Finding the share of Ag replaced by Au that gives Ca3Ag3Sb2P (P-6) the wanted volume per atom

The question addressed here is at which share of Ag replaced by Au the volume per atom of Ca3Ag3Sb2P (P-6) reaches 22.009 Å³, within 0.010 Å³, and calculations with the unnamed code at the PBEsol level are used to answer it. Because runs can be performed only at 0, 33.3, 66.7 and 100 %, the discussion that follows is confined to these settings.

The first run, at 66.7 %, gives 21.988 Å³.

Being too low, the value calls for a second run to find the direction, and at 33.3 % this yields 22.047 Å³. The search ended without a suitable setting. The target of 22.009 Å³ lies between the results for 33.3 % and 66.7 %, which are neighbours among the available settings, but neither falls within the tolerance. The closer of the two is 66.7 %, with 21.988 Å³, and a straight line between the two results reaches the target at about 55 %.